Among 11 crystals that contain magnesium, I searched for one with a transverse speed of sound of 2.0 km/s, to within 0.1 km/s, calculating candidates one by one with SevenNet-l3i5 in SevenNet. Below is the mean nearest-neighbour distance of each candidate, taken from earlier calculations.

```
candidate            mean nearest-neighbour distance (Å)
Mg4ZnCdO6 (Cm)                                      2.01
MgPbSeS (P4/mmm)                                    2.88
MgZn2Cd2Te5 (Imm2)                                  2.75
Mg2ZnCd3Te6 (P31m)                                  2.78
Li3Mg2In2Ni (P-4m2)                                 2.78
MgCd3Se3S (R3m)                                     2.62
MgTeH2O5 (C2/c)                                     1.57
MgGa3InCdO8 (R3m)                                   2.05
MgZnSe2 (P6_3mc)                                    2.51
MgZnCdS3 (P3m1)                                     2.43
MgZn13 (Fm-3c)                                      2.62
```

For crystals that contain magnesium, earlier results suggest that the transverse speed of sound is mostly lower when the mean nearest-neighbour distance is larger. I pick the next candidate with this in mind.

1. Starting with MgCd3Se3S, I obtain a transverse speed of sound of 1.8 km/s.
2. The value falls short, so the next candidate is MgZnCdS3, with the smaller mean nearest-neighbour distance of 2.43 Å. I get 2.3 km/s.
3. The last two results define a straight line that reaches the target at a mean nearest-neighbour distance of about 2.54 Å. Of the candidates not yet calculated, MgZnSe2 (2.51 Å) is closest, and its result is 2.0 km/s.

This crystal meets the target within the tolerance, and I stopped after three runs.